Locating a crystal with a specified work function among films with (0001) faces

Among 9 films with (0001) faces, we look for one whose work function lies within 0.050 eV of 4.201 eV. The calculations use CP2K 2026.2 at the PBE level, one candidate at a time. For reference, the table below lists the mean nearest-neighbour distance of every candidate, taken from earlier calculations.

\begin{tabular}{lrrr}
\hline
candidate & crystal structure & film & mean nearest-neighbour distance (Å) \\
\hline
Ti3In(0001) & P6\_3/mmc & 7.1 Å & 2.887 \\
GaCu6Sn(0001) & – & 8 Å, Ga at the surface & 2.668 \\
Rh(0001) & hcp & 17.5 Å & 2.694 \\
Te5S2(0001) & – & 14 Å, S at the surface & 2.600 \\
Ge3Br(0001) & – & 10 Å, H-capped, Br at the surface & 2.412 \\
Ta5Al4Ge6(0001) & – & 11 Å, Al at the surface & 2.660 \\
Lu(0001) & hcp & 10.7 Å & 3.368 \\
Te5Se2(0001) & – & 14 Å, Se at the surface & 2.695 \\
Cu6RhSn(0001) & – & 8 Å, Rh at the surface & 2.615 \\
\hline
\end{tabular}

The search draws on a trend seen in earlier results for films with (0001) faces, where a larger mean nearest-neighbour distance mostly comes with a smaller work function.

1. For the first candidate, Te5S2(0001), the result is 5.369 eV.
2. As the value exceeds the target, a crystal with a larger mean nearest-neighbour distance is chosen next. This is Ti3In(0001), at 2.887 Å, and the result is 4.273 eV.
3. The result lies above the target. We therefore move to a larger mean nearest-neighbour distance and try Lu(0001) (3.368 Å), which gives 3.182 eV.

The search ends here without a match. On the basis of the results so far and the rule guiding the search, the wanted crystal should have a mean nearest-neighbour distance between 2.887 Å and 3.368 Å, but none of the candidates not yet calculated falls in that range. The closest result was that of Ti3In(0001), at 4.273 eV.